## Screening crystals of three elements for a set minimum direct gap

Which of 9 crystals of three elements has a minimum direct gap of 1.36 eV, within 0.07 eV? We calculate the minimum direct gap of one candidate at a time with rVV10 in the unnamed code.

Earlier calculations already give the mean nearest-neighbour distance of each candidate, listed below.

| candidate | mean nearest-neighbour distance (Å) |
|---|---|
| PdN2O6 (P2_1/c) | 1.3494 |
| Sc2Ge2S5 (P-3m1) | 2.6294 |
| HfSn4S10 (P-3m1) | 2.6116 |
| AlB5As6 (P-62m) | 2.0080 |
| H27SeC17 (P-1) | 1.1388 |
| H6C8O (P2_1) | 1.1807 |
| CdHg3O4 (Pm) | 2.0944 |
| Bi3SbTe6 (Cm) | 3.1258 |
| ZrSeS (Cm) | 2.6252 |

For crystals of three elements, earlier results link the two properties in opposite directions: where the mean nearest-neighbour distance is larger, the minimum direct gap is mostly smaller. That pattern steers the search.

1. We begin with CdHg3O4, which gives 0.96 eV.
2. To raise the value, we try AlB5As6, with a mean nearest-neighbour distance of 2.0080 Å, which is smaller. It returns 0.63 eV.
3. The value for AlB5As6 moves the wrong way. Other factors besides the mean nearest-neighbour distance are at work, so we keep searching. To raise the value, we try PdN2O6, with a mean nearest-neighbour distance of 1.3494 Å, which is smaller. It returns 1.40 eV.

This crystal fits the target, and the search finishes after three runs.